The exercise asked at which pressure the volume per atom of FeSbO2F2 (C2/c) reached 12.98 Å³, within 0.08 Å³. Calculations with PET-OMat-S in UPET 0.3.1 were used to answer it. Only 0, 2, 4, 6 and 8 GPa were open to calculation, so the answer had to be chosen from among these values.

A first run was made at 0 GPa. It gave 13.92 Å³. The result so far was too high. Since pressure lowers the volume per atom, the next run used 2 GPa, which gave 13.43 Å³. According to a straight line through the two latest points, the target lay near 3.8 GPa. A run at 4 GPa, as close to this as possible, gave 13.01 Å³. This was within the tolerance of the target, and the search ended after three runs.